Which strain along [010] under uniaxial stress gives HfMo2N3 (C2/m) a density of 10.722 g/cm³, within 0.009 g/cm³? To find out, we ran PBE calculations in Quantum ESPRESSO at several settings. The calculations are restricted to the following settings: -1.6, -0.8, 0, +0.8 and +1.6 %.

A first calculation at +1.6 % gives a value of 10.591 g/cm³. With the value too low, the choice of the next setting follows from the fact that stretching a crystal usually lowers its density. Accordingly, 0 % is tried next, and it yields 10.681 g/cm³. From a straight line through the latest two values, the target falls at roughly -0.73 %. Running the nearest setting, -0.8 %, gives 10.724 g/cm³. The search is therefore complete after three runs.